This search finds the share of Pt replaced by Au for which Pt (fcc) reaches a volume per atom of 14.948 Å³, with a tolerance of 0.100 Å³. Runs use PBEsol in Quantum ESPRESSO 7.5. Permitted settings for the runs are 0, 25, 50, 75 and 100 %. Intermediate values are not available.

At 75 %, the result is 16.410 Å³.

This is too high, and one run does not show which direction lowers it. A second run at 100 % gives 16.983 Å³.

A straight-line estimate gives about 11 %. The nearest setting, 0 %, yields 14.973 Å³.

This is close enough to 14.948 Å³. The search is complete.